# A worked search: minimum direct gap across films that contain nitrogen

We have 10 films that contain nitrogen and want one whose minimum direct gap is 1.093 eV, give or take 0.060 eV. The minimum direct gap is calculated with the unnamed plane-wave code at the PBEsol level, one crystal at a time.

The table below lists the mean nearest-neighbour distance of each candidate, taken from earlier calculations.

```
candidate,crystal structure,film,mean nearest-neighbour distance (Å)
LiGe2N3(110),Cmc2_1,14.3 Å,1.8467
In6PN5(10-10),P31m,10.9 Å,2.1477
GaIn3N4(11-20),R3m,3.4 Å,1.9663
CdSiN2(010),Pna2_1,13.3 Å,1.8447
Ba3ZnN2O(110),P4/mmm,11.5 Å,2.2403
Zn2GaNO2(100),Cmc2_1,4.8 Å,1.8965
YScN2(010),C2/m,6.6 Å,2.1164
ScAlGaN3(11-20),P3m1,9.7 Å,1.9057
MgGeN2(100),Pna2_1,5.5 Å,1.8269
YScInN3(11-20),P3m1,5.0 Å,2.1343
```

Among films that contain nitrogen, a larger mean nearest-neighbour distance has mostly gone with a smaller minimum direct gap in earlier results, and this helps us decide what to try next.

We start with CdSiN2(010), whose minimum direct gap comes out as 1.831 eV. That is too high, so we pick a crystal with a larger mean nearest-neighbour distance: GaIn3N4(11-20), whose mean nearest-neighbour distance is 1.9663 Å. It gives 1.384 eV. The result is above the target, so the next candidate should have a larger mean nearest-neighbour distance. We choose YScN2(010), with 2.1164 Å, and get 1.055 eV. That is close enough to the target of 1.093 eV, so the search ends with this crystal.